At which pressure does the volume per atom of HfSiC2 (R3m) reach 13.00 Å³, within 0.03 Å³? Calculations with PBE in CP2K are used to answer this question. Calculations are available only at the following settings: 0, 3, 6 and 9 GPa.

Starting at 0 GPa gives a value of 13.22 Å³. It is well established that pressure lowers the volume per atom. As the current result was too high, the setting 6 GPa was the sensible next choice, and it returned 12.77 Å³.

On a linear estimate from the last two runs, the target lies near 2.9 GPa. The nearest setting on offer is 3 GPa, with a result of 12.99 Å³. That is close enough to the target of 13.00 Å³, so the search stops after three runs.